## Pressure as a control on the volume per atom of NbAl4Mo (F222)

This section traces a search for the pressure at which the volume per atom of NbAl4Mo (F222) equals 14.65 Å³, within 0.07 Å³, based on PBE calculations performed in Quantum ESPRESSO. No settings other than 0, 5, 10 and 15 GPa were considered in the runs.

Starting at 0 GPa, the result is 16.13 Å³. The current value is too high, and the physics offers a clear guide here: pressure lowers the volume per atom. Following this, the search turns to 10 GPa, where the value is 15.08 Å³.

From a linear estimate based on the last two runs, the target should lie near 14.1 GPa. A run at the nearest available setting, 15 GPa, gives 14.66 Å³. This meets the target of 14.65 Å³ within the tolerance, which concludes the search after three runs.